**Minimum direct gap among crystals that contain calcium**

Using HSE06@PBE in GPAW, the minimum direct gap of 9 crystals that contain calcium is calculated one candidate at a time until one lies within 0.20 eV of 4.25 eV. Before these calculations, all structures had been relaxed with PBE. For all candidates, the mean atomic mass is known in advance:

```
candidate,mean atomic mass (u)
CaLiAlF6 (P-31c),20.9
Ca2YInTe5 (P2_1),102.4
Ca2SiCO6 (R32),21.6
CaAl4PbS8 (P422),43.7
Ca3WO6 (P2_1/c),40.0
BaCaSn2O6 (P4/mmm),51.1
CaLiInF6 (P-31c),30.6
Ca4PdO6 (R-3c),33.0
KCaIBr2 (Pmma),73.2
```

Since earlier results for crystals that contain calcium mostly pair a higher mean atomic mass with a smaller minimum direct gap, the candidates are chosen accordingly.

We start with CaLiAlF6, which gives 9.92 eV. This lies above the target. With its higher mean atomic mass of 73.2 u, KCaIBr2 is calculated next and gives 4.23 eV. This result lies within the tolerance, so this crystal is the one looked for.